We search 15 crystals that contain boron for a density of states near the Fermi level of 0.350 states/eV per atom, allowing a tolerance of 0.009 states/eV per atom. Each candidate is treated individually with VASP at the optB86b-vdW level.

For each candidate, the volume per atom has been determined in earlier calculations. These values are collected below.

<table>
<tr><th>candidate</th><th>structure</th><th>volume per atom (Å³)</th></tr>
<tr><td>Cr3B4</td><td>Immm</td><td>7.9</td></tr>
<tr><td>CaPt6B2</td><td>P6/mmm</td><td>16.4</td></tr>
<tr><td>MoB2</td><td>P6/mmm</td><td>8.8</td></tr>
<tr><td>AlBP2</td><td>P-3m1</td><td>13.9</td></tr>
<tr><td>SrPt6B2</td><td>P6/mmm</td><td>16.8</td></tr>
<tr><td>AlBAs2</td><td>P-3m1</td><td>16.2</td></tr>
<tr><td>NbB2</td><td>P6/mmm</td><td>9.2</td></tr>
<tr><td>ScB2</td><td>P6/mmm</td><td>10.0</td></tr>
<tr><td>TaB2</td><td>P6/mmm</td><td>9.2</td></tr>
<tr><td>YPt6B2</td><td>P6/mmm</td><td>16.4</td></tr>
<tr><td>ZrB2</td><td>P6/mmm</td><td>10.2</td></tr>
<tr><td>VB2</td><td>P6/mmm</td><td>7.8</td></tr>
<tr><td>AlBN2</td><td>P-3m1</td><td>10.7</td></tr>
<tr><td>Ba2RuBO6</td><td>Fm-3m</td><td>11.3</td></tr>
<tr><td>BSbN2</td><td>P-6m2</td><td>12.2</td></tr>
</table>

Within crystals that contain boron, a larger volume per atom has mostly been found together with a lower density of states near the Fermi level in previous results, and this observation informs which candidate is examined next.

The search starts with YPt6B2, which gives 0.291 states/eV per atom.

The value lies below the target. The next candidate, AlBAs2, has a smaller volume per atom of 16.2 Å³ and gives 0.346 states/eV per atom.

Accordingly, this is the crystal in question, and the search ends here.